Selecting a crystal from the crystals that contain sulfur by its minimum direct gap

Among 10 crystals that contain sulfur, we searched for one with a minimum direct gap of 1.04 eV, within 0.08 eV, calculating one candidate at a time with CP2K 2026.2 at the PBE+D3(BJ) level.

Each candidate's mean atomic mass, known in advance, is listed below.

```
candidate     structure  mean atomic mass (u)
Ba2SO              R-3m                    81
Cd2SeS              R3m                    84
NaLaSO           P4/nmm                    52
ZnCdSeS             R3m                    72
AlAgSeS              Cc                    61
P2S3             P2_1/c                    32
GaInS2            P-3m1                    62
Sn5Se2S8           P3m1                    67
Cd2HgSeS2          P3m1                    95
K2S        antifluorite                    37
```

For crystals that contain sulfur, earlier results indicate that the minimum direct gap is mostly smaller where the mean atomic mass is higher. We use this to guide the choice.

The first candidate is K2S, with a calculated minimum direct gap of 2.71 eV. With the result above the target, we turned to ZnCdSeS, whose mean atomic mass of 72 u is higher, and found 1.12 eV. This matches the target of 1.04 eV within the tolerance, so this crystal is the one in question.